## Target longitudinal speed of sound of BeTe (zinc blende) and the corresponding pressure

Calculations with PBEsol in Quantum ESPRESSO 7.5 were used to find the pressure at which BeTe (zinc blende) attains a longitudinal speed of sound of 5.00 km/s, within 0.02 km/s. Calculations can be performed only at the following settings: 0, 2, 4 and 6 GPa.

The search was begun at 0 GPa, where 4.75 km/s was obtained.

Since the first run, at the outermost setting, gave too low a value, only one direction was left open. Accordingly, 4 GPa was examined next, and 4.99 km/s was obtained. This lies within the tolerance, and the search was ended after two runs.